The effective electron mass of ScGe2SbS5 (single layer) depends on the biaxial strain in its plane. We look for the biaxial strain in its plane that gives 2.009 mₑ, within 0.040 mₑ. For this we run PBEsol calculations in CP2K 2026.2. The runs are limited to 0, +0.5, +1 and +1.5 %.

A first run at 0 % gives 2.898 mₑ. The first run used the setting at one end of the range, and its result was too high. Only settings on one side of it are left. The next run uses +0.5 %. It gives 2.561 mₑ.

By a straight line through the last two points, the target lies at about +1.32 %. We run at +1.5 %, the nearest setting. This gives 2.027 mₑ. The tolerance is met. The search took three runs in total.

Here are all of these runs in one table. The first row is the earliest run.

```json
[
  {"strain (%)": 0, "electron mass (mₑ)": 2.898},
  {"strain (%)": 0.5, "electron mass (mₑ)": 2.561},
  {"strain (%)": 1.5, "electron mass (mₑ)": 2.027}
]
```